# Finding the thickness of a hydrogen-capped film with (110) faces that gives SiC (zinc blende) a chosen minimum direct gap

The task is to find the thickness of a hydrogen-capped film with (110) faces at which SiC (zinc blende) has a minimum direct gap of 2.1 eV. A result within 0.1 eV counts. We use WC in Quantum ESPRESSO 7.5. Before these calculations, each structure was relaxed with r2SCAN. The available settings are 4.6, 6.2, 7.7 and 9.2 Å. No values in between can be computed here.

First try: 6.2 Å. This gives 2.4 eV.
We are too high, and one point says nothing about the slope. Next we run at 9.2 Å, and get 1.9 eV.
Now the target is bracketed. It falls between the values at 6.2 Å and 9.2 Å. We run at 7.7 Å, in between. The result is 2.1 eV.
That is within the tolerance, so the search ends.